We search 9 crystals that contain aluminium for an elastic constant C11 of 73.1 GPa, allowing a tolerance of 3.0 GPa. Each candidate is treated individually with UPET 0.3.1 at the PET-OMAD-S level.

For each candidate, the volume per atom has been determined in earlier calculations. These values are collected below.

```
candidate         volume per atom (Å³)
AlIn4As5 (I-4m2)                 27.10
AlGa7Sb8 (P3m1)                  28.58
Al3Ga2As5 (R3m)                  22.83
Y2AlP3 (P-6m2)                   20.35
AlIn4Sb5 (I-4m2)                 33.42
Al2In (P-3m1)                    19.60
YAl3Ga2N6 (P3m1)                 11.88
AlGa4As5 (R3m)                   22.76
Al4CuRh (I422)                   14.85
```

Among crystals that contain aluminium, previous calculations indicate that a larger volume per atom generally accompanies a lower elastic constant C11, and the selection is made accordingly.

1. The search starts with AlIn4As5, which gives 96.0 GPa.
2. With the result too high, AlGa7Sb8 is selected for its larger volume per atom (28.58 Å³). Its calculated value is 85.0 GPa.
3. The result being too high, the search proceeds to AlIn4Sb5, whose volume per atom of 33.42 Å³ is larger. It returns 74.6 GPa.

Its result meets the target of 73.1 GPa, so this is the crystal that was looked for.